Question for this entry: at which biaxial strain in the (001) plane does the mean nearest-neighbour distance of Y6ScGaN8 (P2/m) come to 2.327 Å (within 0.003 Å)? I answer it with MACE-MPA-0 runs in MACE. My runs have to be done at one of -3, -1.5, 0, +1.5 and +3 %.

Run 1 at +1.5 %: 2.376 Å. Result is too high. From physics, stretching a crystal usually moves its atoms apart. Next I ran −1.5 %, and it gave 2.343 Å. Drawing a straight line through the last two points puts the target near −3.0 %. At −3 %, the nearest available, the result is 2.327 Å. Close enough to 2.327 Å. Search done.